# Screening of crystals that contain nitrogen for a chosen minimum direct gap

Goal: a minimum direct gap of 1.556 eV (tolerance 0.030 eV) among 10 crystals that contain nitrogen. Method: r2SCAN in VASP, one candidate per run. The crystal structures were relaxed beforehand with PBE.

For every candidate, the mean atomic mass was known beforehand. It is listed below.

```json
[
  {"candidate": "Si3GeSn2N8", "structure": "Pm", "mean atomic mass (u)": 36.17},
  {"candidate": "Sc2AlN3", "structure": "P-3m1", "mean atomic mass (u)": 26.49},
  {"candidate": "Al3Ga4InN8", "structure": "Cm", "mean atomic mass (u)": 36.67},
  {"candidate": "LuSc2N3", "structure": "Immm", "mean atomic mass (u)": 51.15},
  {"candidate": "Y3GaN4", "structure": "P3m1", "mean atomic mass (u)": 49.06},
  {"candidate": "Al3GaInN5", "structure": "R3m", "mean atomic mass (u)": 33.55},
  {"candidate": "AlN", "structure": "wurtzite", "mean atomic mass (u)": 20.49},
  {"candidate": "LaHfNO2", "structure": "Pmma", "mean atomic mass (u)": 72.68},
  {"candidate": "Si5PbN8", "structure": "Pm", "mean atomic mass (u)": 32.83},
  {"candidate": "Sc4GaInN6", "structure": "C2/m", "mean atomic mass (u)": 37.37}
]
```

Earlier results for crystals that contain nitrogen show that those with a higher mean atomic mass mostly have a smaller minimum direct gap. I use this to guide the choice.

1. Starting candidate: Al3GaInN5, result 1.597 eV.
2. To bring the value down, I picked Si3GeSn2N8, with a higher mean atomic mass (36.17 u), and got 2.302 eV.
3. Against the rule of thumb, Si3GeSn2N8 moved away from the target. Since the mean atomic mass does not decide everything, I carried on. Since the value exceeds the target, I took Y3GaN4, whose mean atomic mass is higher at 49.06 u. The result was 1.539 eV.

This crystal is the one I was looking for.